Thickness of a film with (001) faces as a control parameter for the band gap of TiO2 (Pnma)

This section determines which thickness of a film with (001) faces brings the band gap of TiO2 (Pnma) to 2.702 eV within 0.008 eV, using PBE in CP2K. The structures were taken from an earlier relaxation with PBEsol. Calculations are available only at 4.5, 9, 13.5 and 18.1 Å.

The search starts at 4.5 Å, where the result is 2.247 eV. A value that is too low at the extreme setting of the range leaves only one direction open. The search continued with 9 Å and obtained 2.663 eV.

The last step went in the right direction but not far enough, so the next run is made further on, at 13.5 Å. It gives 2.679 eV. The result approached the target but did not reach it. A further step to 18.1 Å gives 2.698 eV. With this result inside the tolerance, the search is complete.